For BaZrO3 (cubic perovskite), we look for the biaxial strain in the (001) plane at which the strain normal to the plane equals 1.3 % within a tolerance of 0.2 %. The answer is found by running AM05 calculations in SIESTA at several settings. Calculations in this data set can be run only at -3, -1.5, +1.5 and +3 %, and no intermediate settings are available.

Starting at +1.5 %, the value obtained is −0.7 %. The result up to here was too low. Given that a crystal that is stretched in a plane usually gets thinner across it, the appropriate next setting was −1.5 %, and it gave 0.8 %.

Drawing a straight line through the two most recent results puts the target at about −2.5 %. The closest setting that can be used is −3 %, which gives 1.6 %. Although the target of 1.3 % lies between the results of −3 % and −1.5 %, which are neighbours among the available settings, neither result is within the tolerance, so no setting was found. Of the two, −3 % is closer, at 1.6 %, and a straight line through both results reaches the target near −2.4 %.